Target: density of 6.49 g/cm³, within 0.10 g/cm³, among 8 crystals of space group P6/mmm that contain nitrogen. Method PBE, program VASP 6.6.1, one candidate per run. Known mean atomic masses of the candidates:

| candidate | mean atomic mass (u) |
|---|---|
| W2SnN3 | 88 |
| Zn2SnN2 | 55 |
| Zn2SiN2 | 37 |
| Zn2GeN2 | 46 |
| La5N | 118 |
| Sc2AlN2 | 29 |
| Zr2BN3 | 39 |
| ZnSn2N3 | 57 |

Previous results show that, for crystals of space group P6/mmm that contain nitrogen, the mean atomic masses and densities mostly rise together: a higher mean atomic mass goes with a higher density. The choice was made accordingly.

La5N is calculated first: 7.33 g/cm³.

To bring the value down, ZnSn2N3 is calculated (mean atomic mass 57 u, lower): 6.53 g/cm³.

This matches the target within the tolerance, and the search ends with this crystal.